The aim is a density of 5.85 g/cm³ for Zn2InAgSe4 (Pm), with a tolerance of 0.01 g/cm³. The required biaxial strain in the (001) plane is located by a series of LDA calculations in VASP 6.6.1. The settings considered here are restricted to -3.6, -2.4, -1.2 and 0 %.

A first calculation at 0 % gives 5.78 g/cm³. It is known that stretching a crystal usually lowers its density. With the current value too low, the calculation was therefore repeated at -1.2 %, which yielded 5.84 g/cm³. With this value, the target of 5.85 g/cm³ is met within the tolerance, so the search was ended after two runs.